Out of 11 films with (10-10) faces, the aim was to find one with an electron affinity of 3.89 eV, allowing 0.08 eV. Candidates were calculated one after another with r2SCAN in VASP.

The band gap of each candidate was already known from earlier calculations and is listed below.

| candidate | crystal structure | film | band gap (eV) |
|---|---|---|---|
| Cs2ScCoBr6(10-10) | P-3m1 | 19.7 Å | 1.080 |
| Ga2InP3(10-10) | P6_3mc | 10.2 Å | 1.346 |
| CdTe(10-10) | wurtzite | 15.8 Å | 1.554 |
| ZnSe(10-10) | wurtzite | 10.5 Å | 2.237 |
| MgTe(10-10) | wurtzite | 11.9 Å | 3.077 |
| MgZnSe2(10-10) | R-3m | 7.7 Å | 0.757 |
| Cs2MgCdBr6(10-10) | P-3m1 | 13.1 Å | 4.047 |
| Cd3TeSe2(10-10) | P6_3mc | 3.8 Å | 1.896 |
| CdSe(10-10) | wurtzite | 11.4 Å | 1.555 |
| SiO2(10-10) | R32 | 4.6 Å | 4.440 |
| MgZnO2(10-10) | R-3m | 3.5 Å | 1.923 |

Earlier data on films with (10-10) faces showed a larger band gap mostly paired with a smaller electron affinity. The next candidate was chosen with this in mind. We began with Cs2MgCdBr6(10-10) and obtained 2.06 eV. The value lay below the target, so the search moved to a smaller band gap. For Ga2InP3(10-10), with 1.346 eV, the calculation gave 3.91 eV. This crystal met the target within the tolerance, and the search ended after two runs.